### Identifying a crystal of specified Debye temperature among crystals that contain hydrogen

Which of 11 crystals that contain hydrogen has a Debye temperature of 269.68 K, to within 7.00 K? To answer this, candidates are calculated one after another with PBEsol in VASP 6.6.1.

The following table gives the known mean atomic mass for every candidate.

```
candidate,structure,mean atomic mass (u)
Li2PtH4,I4/mmm,30.4
K2HI,P4/mmm,51.5
SrCaOsH6,F-43m,36.0
Cs3KH4,Pm-3m,55.2
Na2HCl,R-3m,20.6
CdAgHCO3,P-6m2,40.2
KHBr2,I4/mcm,50.0
SrHBr,P4/nmm,56.2
Na2InH4ClO4,P4/nmm,22.0
Sr4H4Br3Cl,I4mm,52.5
Cs2CdPbH6,Fm-3m,59.1
```

Earlier results for crystals that contain hydrogen show that those with a higher mean atomic mass mostly have a lower Debye temperature. This guides the choice of candidates.

1. Na2InH4ClO4 is calculated first. Its Debye temperature is 301.53 K.
2. Since the result is too high, the search moves to a higher mean atomic mass. The candidate Li2PtH4, whose mean atomic mass is 30.4 u, gives 272.31 K.

The calculation for Li2PtH4 gives 272.31 K, which meets the target. The search thus ends after two runs.